**Share of P replaced by Sb as a control parameter for the shear modulus of BP (zinc blende)**

The aim here is to find the share of P replaced by Sb at which the shear modulus of BP (zinc blende) equals 133.2 GPa to within 3.0 GPa. The calculations use PET-OMAD-S as implemented in UPET. Calculations are available only at 0, 25, 50, 75 and 100 %.

Beginning at 75 %, the calculation returns 72.3 GPa. Since the result is too low and its dependence on the setting is not yet known, a second run follows at 50 %. It yields 91.2 GPa. The direction was right, but the step fell short, so the search proceeds to 25 %. The result is 108.7 GPa.

Since the last step did not go far enough, the setting is advanced to 0 %, which yields 133.6 GPa. This satisfies the tolerance around the target 133.2 GPa, and the search concludes after four runs. The runs, interpolated, suggest that exactly 133.2 GPa corresponds to about 0.4 %.